Which of 8 films that contain chlorine has an electron affinity of 4.5 eV, within 0.1 eV? We calculate the electron affinity one candidate at a time with PBE in GPAW. Earlier calculations supply the band gap for all candidates. We list them in the table below.

\begin{tabular}{lrrr}
\hline
candidate & crystal structure & film & band gap (eV) \\
\hline
Cs2TeCl6(111) & Fm-3m & 6.2 Å & 2.85 \\
CsKPtBr3Cl3(11-20) & R3m & 3.7 Å & 2.00 \\
NaAgBrCl(11-20) & R3m & 4.1 Å & 3.09 \\
Rb2TiCl6(111) & Fm-3m & 11.8 Å & 2.24 \\
BaClF(100) & P4/nmm & 4.4 Å & 5.57 \\
Ge4Cl(0001) & – & 13 Å, H-capped, Cl at the surface & 0.00 \\
Mg2Zn2ClF7(100) & – & 13 Å, Cl at the surface & 1.47 \\
Li2ICl(11-20) & R-3m & 10.0 Å & 3.60 \\
\hline
\end{tabular}

To choose candidates, we use a trend from earlier results: among films that contain chlorine, a larger band gap mostly comes with a smaller electron affinity.

Mg2Zn2ClF7(100) comes first. Its electron affinity is 5.4 eV.

The result exceeds the target. Next comes Cs2TeCl6(111), whose band gap is larger at 2.85 eV, and it yields 3.3 eV.

Fitting a straight line to the last two results places the target at a band gap of about 2.06 eV. CsKPtBr3Cl3(11-20), at 2.00 eV, is the closest of those left, and its result is 4.5 eV.

The result satisfies the target 4.5 eV, so the search ends here. It takes three runs.